### The biaxial strain in its plane required for a given mean nearest-neighbour distance of WMoS4 (single layer)

The mean nearest-neighbour distance of WMoS4 (single layer) depends on the biaxial strain in its plane. The setting at which it reaches 2.4316 Å, within 0.0010 Å, is located here by calculations with GFN1-xTB in tblite. It should be understood that results can be obtained solely at -1.5, -0.75, 0, +0.75 and +1.5 %.

A first calculation at 0 % yields 2.4236 Å.

The next run uses +1.5 % and gives 2.4337 Å. This setting was chosen because the value so far was too low, and stretching a crystal usually moves its atoms apart.

With the target between the values found at 0 % and +1.5 %, the search continues at +0.75 %, which gives 2.4286 Å.

Between the adjacent settings +0.75 % and +1.5 % the result passes the target of 2.4316 Å, yet neither falls within the tolerance. Interpolating linearly gives about +1.19 % as the point where the target would be reached. Of the two, +1.5 % comes closest, at 2.4337 Å.